## Selecting from crystals of space group R3m that contain selenium a crystal with a chosen band gap

Which of 8 crystals of space group R3m that contain selenium reaches a band gap of 0.7 eV, within 0.1 eV, is settled by calculation. With SCAN in VASP 6.6.1, the candidates are treated one at a time. The geometry of each crystal comes from an earlier relaxation with PBEsol, which is a different method from the one used here. The following table lists the known mean atomic mass of every candidate.

| candidate | mean atomic mass (u) |
|---|---|
| MgZn4Te2Se3 | 78 |
| MgCd4Te2Se3 | 97 |
| Zn3Cd3HgSe7 | 92 |
| Pb7Se3S4 | 130 |
| Cd4Te3Se | 114 |
| MgHg4Te2Se3 | 132 |
| CdHgTeSe | 130 |
| SnPbTeSe | 133 |

Among crystals of space group R3m that contain selenium, a higher mean atomic mass has mostly gone together with a smaller band gap in earlier results, and the search makes use of this.

We begin with SnPbTeSe and obtain 0.2 eV. Too low. Following the rule of thumb, we choose Cd4Te3Se, whose mean atomic mass of 114 u is lower, and find 0.7 eV. Its result lies within the tolerance of the target, so this is the crystal sought, found after two runs.